The target is an ionisation energy of 6.75 eV, within 0.10 eV, among 9 films that contain titanium. Each candidate is calculated in turn with r2SCAN+rVV10, using the unnamed code.

From earlier calculations, the mean nearest-neighbour distance of every candidate is already known:

| candidate | crystal structure | film | mean nearest-neighbour distance (Å) |
|---|---|---|---|
| MgTiO3(0001) | R-3 | 4.6 Å | 1.896 |
| TiSi(100) | Pnma | 6.5 Å | 2.433 |
| Ti3Pb2O8(110) | C2/m | 10.6 Å | 1.938 |
| TiGeO4(100) | Cmmm | 9.6 Å | 1.851 |
| HfTiO4(100) | C2/m | 5.1 Å | 1.936 |
| ZrTi3O8(100) | Cmmm | 9.9 Å | 1.894 |
| TiNiGe(110) | half-Heusler | 7.9 Å | 2.359 |
| TiO2(110) | I4_1/amd | 4.0 Å | 1.824 |
| ZrTiO4(100) | Pmma | 7.8 Å | 1.923 |

Earlier results for films that contain titanium show that those with a larger mean nearest-neighbour distance mostly have a lower ionisation energy. This guides the choice among the candidates.

The search opens with MgTiO3(0001), whose ionisation energy comes out as 5.19 eV. With the result too low, TiGeO4(100) is chosen for its smaller mean nearest-neighbour distance of 1.851 Å. It returns 7.81 eV. Too high a value calls for a larger mean nearest-neighbour distance. The candidate ZrTi3O8(100), with 1.894 Å, is calculated next and gives 7.66 eV. After three runs, the search ends without a match. The guiding rule and the values obtained place the mean nearest-neighbour distance of the wanted crystal between 1.894 Å and 1.896 Å, yet no candidate left untried has a value in this interval. Closest was ZrTi3O8(100), with 7.66 eV.